**Selecting a crystal from crystals that contain iridium by its volume per atom**

Goal: one of 11 crystals that contain iridium with a volume per atom of 13.706 Å³, within 0.300 Å³. Candidates are calculated singly with PBE in VASP. For every candidate, the mean atomic mass is known in advance and given below.

```
candidate	mean atomic mass (u)
Ir3RuO8 (R-3)	67.14
CoIrSiGe (Pmm2)	87.97
PtIrSiGe (Pm)	122.00
CaZrIr6Si4 (P6/mmm)	116.41
NiIrW2 (Pmmm)	154.65
Al3NiPtIr (P4mm)	87.82
Ba2Mn3Ir (Ama2)	105.28
IrH3 (R-3c)	48.81
VIr6Re (P-6m2)	173.81
PtIrGe2 (Pmc2_1)	133.14
Ni3IrGe4 (P2_1/m)	82.35
```

In earlier results for crystals that contain iridium, the volume per atom was mostly larger when the mean atomic mass was higher. This guides the search. For CaZrIr6Si4, the first candidate, the volume per atom comes out as 16.204 Å³. Above the target. A crystal with a lower mean atomic mass comes next, CoIrSiGe with 87.97 u, giving 13.415 Å³. That matches the target of 13.706 Å³ within the tolerance, and I stop after two runs.